The question here is what pressure brings the maximum zone-centre phonon frequency without LO shift of ZnHgTeS (R3m) to 346.32 cm⁻¹, to within 3.00 cm⁻¹. Calculations with r2SCAN in GPAW 26.7.0 answer it. Calculations were possible at 0, 2, 4, 6 and 8 GPa, and at no other settings.

Run 1 at 0 GPa comes out at 293.68 cm⁻¹. The value from the first run is too low, and that run used the end setting of the range. So the only settings worth trying are on the opposite side. With 2 GPa the result is 308.23 cm⁻¹. The last two runs, joined by a straight line, hit the target at roughly 7.2 GPa. 8 GPa is the nearest setting I can use, and it gives 345.78 cm⁻¹. Close enough to the target of 346.32 cm⁻¹. Done after three runs.